ScAlN2 (R3m): finding the thickness of a film with (11-20) faces that gives the wanted electron affinity

For ScAlN2 (R3m), which thickness of a film with (11-20) faces gives an electron affinity of 2.035 eV? A result within 0.005 eV counts. We find out with BLYP in Quantum ESPRESSO. The geometry of each crystal was relaxed earlier, using r2SCAN. Keep the available settings in mind. They are 6.6, 8.2, 9.8 and 11.5 Å, and nothing in between.

We start at 9.8 Å. The result is 2.065 eV. This is above the target. One point alone shows no direction, so we add a run at 6.6 Å. It gives 2.145 eV.

Wrong direction. We go to the other side, to 11.5 Å, and get 2.037 eV. This is close enough to the target of 2.035 eV, and we stop after three runs.